A crystal with the wanted ionisation energy among films that contain phosphorus

Goal: find a crystal among 8 films that contain phosphorus with an ionisation energy of 4.95 eV ± 0.02 eV. Each candidate gets its own PBEsol run in CP2K 2026.2. The crystal structures were relaxed with PBE beforehand. Here is the band gap for each candidate, taken from earlier calculations.

```
candidate         crystal structure    film  band gap (eV)
Ga3SbAsP(010)                    Cm   6.2 Å            0.2
AlIn4P5(11-20)                  R3m   4.1 Å            1.9
Al3GaPN3(11-20)                P3m1   4.9 Å            1.3
InP(110)                zinc blende  10.5 Å            1.0
Na3PSe4(001)                P-42_1c  11.2 Å            1.4
In2AsP(110)                   I-42d  12.9 Å            0.7
Al3Ga2As3P2(100)               Imm2   6.0 Å            0.3
InBP2(11-20)                   P3m1   7.3 Å            0.6
```

Among films that contain phosphorus, a larger band gap has mostly gone with a higher ionisation energy in earlier results, so the search uses that as a guide.

Starting with InBP2(11-20), the calculated ionisation energy is 4.98 eV. Too high. Going to a smaller band gap, I picked Al3Ga2As3P2(100) (0.3 eV), which gives 5.43 eV. Against the rule of thumb, Al3Ga2As3P2(100) moved away from the target. Band gap is a guide, not the whole story. Since the result is too high, the search turns to Ga3SbAsP(010), whose band gap is smaller at 0.2 eV. Its result is 4.95 eV. That is the one. Finished after three runs.